Which of 9 crystals that contain manganese has a maximum atomic spin moment of 0.599 μB, within 0.100 μB? We calculate the maximum atomic spin moment with MS2 in GPAW 26.7.0, one candidate at a time. The structures used here come from an earlier relaxation with PBE, not with the method of the present calculations. The table below collects the density of states near the Fermi level of the candidates, taken from earlier calculations.

| candidate | DOS within 0.2 eV of the Fermi level (states/eV per atom) |
|---|---|
| MnAuP (P-62m) | 0.592 |
| Mn2AlB2 (Cmmm) | 0.364 |
| MnWB8 (P2/m) | 0.098 |
| MnCrB8 (P2/m) | 0.086 |
| MnNi2Ge (Heusler) | 0.587 |
| MnRh (CsCl type) | 0.692 |
| LaMn2Si2 (I4/mmm) | 0.558 |
| MnFe (CsCl type) | 0.857 |
| MnNiP (P-62m) | 0.558 |

For crystals that contain manganese, a higher density of states near the Fermi level has mostly gone together with a larger maximum atomic spin moment in earlier results, and this helps us decide which candidate to try.

The search starts with MnNi2Ge, which gives 3.531 μB. The value lies above the target. We therefore choose a crystal with a lower density of states near the Fermi level, namely MnCrB8 (0.086 states/eV per atom), which gives 0.590 μB. That is close enough to 0.599 μB, and the search among the crystals is complete.